### Finding the number of layers that gives GeSe (Pnma) a chosen band gap

The number of layers is adjusted until the band gap of GeSe (Pnma) lies within 0.02 eV of 0.87 eV. Each run uses rev-vdW-DF2 as implemented in VASP. The available runs cover the settings 1, 2, 3 and 5 layers. No other setting can be run.

At 1 layer, the result is 1.11 eV. The first run was made at an extreme setting. Its result was too high. This left only the settings on one side as candidates. The next choice was 2 layers, which gave 0.96 eV.

The target has not yet been reached in this direction. Continuing to 5 layers gives 0.77 eV. The runs at 2 layers and 5 layers enclose the target. The intermediate setting 3 layers gives 0.87 eV. The target was 0.87 eV, and this result lies within the tolerance. The search therefore ends.

All runs are collected in the following table. They appear in the order in which they were carried out.

| layers | band gap (eV) |
|---|---|
| 1 | 1.11 |
| 2 | 0.96 |
| 5 | 0.77 |
| 3 | 0.87 |